Searching crystals that contain calcium for a chosen formation energy

The task is to find a crystal with a formation energy of -0.72 eV/atom, within 0.10 eV/atom. There are 13 crystals that contain calcium to choose from. We calculate them one by one with r2SCAN in VASP 6.6.1. Earlier calculations give the volume per atom of each candidate. The table below lists them.

| candidate | structure | volume per atom (Å³) |
|---|---|---|
| Ca2ScTaO6 | P4/mmm | 12.9 |
| CaLa2TiO6 | R-3 | 13.7 |
| CaPbPBr | Pmm2 | 38.8 |
| CaHgF4 | P4/mmm | 14.0 |
| Cs2CaV4O12 | P4/mmm | 17.7 |
| CaCdPb | P-62m | 27.8 |
| Ca3HfMoO7 | I4mm | 13.2 |
| Ca3Mg5C16 | Fmmm | 14.5 |
| CaMg2Bi2 | P-3m1 | 30.1 |
| Sr2CaMoO6 | Fm-3m | 14.1 |
| CaCdC2O6 | P2_1/c | 12.2 |
| Ca2RhO4 | Cmce | 12.4 |
| Ca2LaRuO6 | R-3 | 14.1 |

The volume per atom helps us here. In earlier results for crystals that contain calcium, crystals with a larger volume per atom mostly also had a higher formation energy.

1. The first candidate is Ca3HfMoO7. Its formation energy comes out as -3.07 eV/atom.
2. This lies below the target. So we move to a larger volume per atom. CaMg2Bi2 has 30.1 Å³ and gives -0.70 eV/atom.

This crystal meets the target of -0.72 eV/atom. The search ends after two runs.